# Screening crystals of two elements for a target elastic constant C12

Which of 13 crystals of two elements has an elastic constant C12 of 127.8 GPa, within 5.0 GPa? I calculate the elastic constant C12 candidate by candidate with PET-OMAD-S in UPET 0.3.1.

Before starting, I collect the known volume per atom of each candidate from earlier calculations in a table.

| candidate | volume per atom (Å³) |
|---|---|
| Si5Sn (I-4m2) | 22.106 |
| PbF2 (fluorite) | 17.107 |
| BeO (zinc blende) | 6.872 |
| SiSe2 (I-42d) | 25.373 |
| ScAg2 (I4/mmm) | 17.986 |
| AgSe3 (Im-3m) | 20.401 |
| SiSn (wurtzite) | 26.880 |
| YF3 (ReO3 type) | 20.346 |
| V3Sn (Pm-3n) | 14.685 |
| V3Ir (Pm-3n) | 13.207 |
| GaBi (zinc blende) | 31.645 |
| Al4Ag3 (I4/mmm) | 16.252 |
| SnS (rock salt) | 23.630 |

Guide for the search: among crystals of two elements, earlier results show that a larger volume per atom mostly comes with a lower elastic constant C12.

My first calculation is for BeO. It gives 149.5 GPa. The value is above the target. I move to V3Ir, whose volume per atom is larger (13.207 Å³), and obtain 149.0 GPa. Too high. The next candidate has a larger volume per atom: Al4Ag3 (16.252 Å³). The result is 62.3 GPa. I estimate with a straight line through the last two results that the target lies at a volume per atom of about 13.952 Å³. The nearest remaining candidate, V3Sn (14.685 Å³), gives 125.5 GPa. With this crystal the target is met, and I end the search after four runs.